Looking through crystals that contain nitrogen for a crystal of the right transverse speed of sound

We want to find, among 14 crystals that contain nitrogen, one with a transverse speed of sound of 3.848 km/s (within 0.090 km/s). Each candidate is calculated in turn using MACE-MPA-0 in MACE 0.3.16.

As a guide, the mean atomic mass of all candidates is listed here.

| candidate | structure | mean atomic mass (u) |
|---|---|---|
| TaCr4CN4 | P3m1 | 46 |
| TaW2MoN4 | P-3m1 | 88 |
| Ti3Nb2C2N3 | R3m | 40 |
| Ta5Nb3N8 | Amm2 | 81 |
| Ti5SnN8 | R-3m | 34 |
| Cr8CN3 | C222 | 39 |
| HfVCN | R3m | 64 |
| Ti6CN5 | C2/m | 31 |
| Hf4Ti4CN7 | Amm2 | 63 |
| ZrHf2CN2 | I4mm | 81 |
| Sc6InN7 | R-3m | 34 |
| Al2GaN3 | Cmc2_1 | 28 |
| AlGa2As2N | P3m1 | 55 |
| SrGe6N8 | Imm2 | 42 |

Among crystals that contain nitrogen, the earlier results show a trend: a higher mean atomic mass mostly comes with a lower transverse speed of sound. This tells us where to look. First up is Ti3Nb2C2N3, and its transverse speed of sound is 4.985 km/s. That is too high, so the next candidate should have a higher mean atomic mass: HfVCN, with 64 u. It gives 3.637 km/s. Drawing a straight line through the last two points, the target corresponds to a mean atomic mass near 60 u. The nearest remaining crystal is Hf4Ti4CN7 (63 u), which gives 3.932 km/s. This crystal matches the target within tolerance, which ends the search.